## Al8Sb4AsP3 (R3m): strain along [11-20] under uniaxial stress required for a target band gap

At which strain along [11-20] under uniaxial stress does the band gap of Al8Sb4AsP3 (R3m) come to 0.239 eV, within 0.010 eV? This is determined with PBE in GPAW. The calculations use structures previously relaxed with PBEsol. Computations were restricted to 0, +1, +2 and +3 %.

We start at +1 %, which gives 0.341 eV. Too high, but with one run the direction is unknown. A second run at +2 % gives 0.270 eV. Right direction, but not far enough. The next run, at +3 %, gives 0.199 eV. Between the neighbouring settings +2 % and +3 % the result passes the target of 0.239 eV, yet neither run is within tolerance. The nearest result is 0.270 eV, from +2 %. Interpolating linearly gives about +2.4 % for the target.